For Al3B5N8 (Imm2), we want the pressure that gives a band gap of 2.20 eV within 0.01 eV. Calculations with rev-vdW-DF2 in VASP settle this. Keep in mind that runs can be done only at 0, 1.5, 3 and 4.5 GPa.

The first run, at 0 GPa, gives 2.36 eV. Since the first run already used a setting at the edge of the range and gave too high a value, only one direction is left. The run with 1.5 GPa gives 2.31 eV.

A linear estimate from the last two runs puts the target near 4.8 GPa. We run at 4.5 GPa, the closest setting available, and get 2.21 eV. This is within the tolerance, so the search ends here.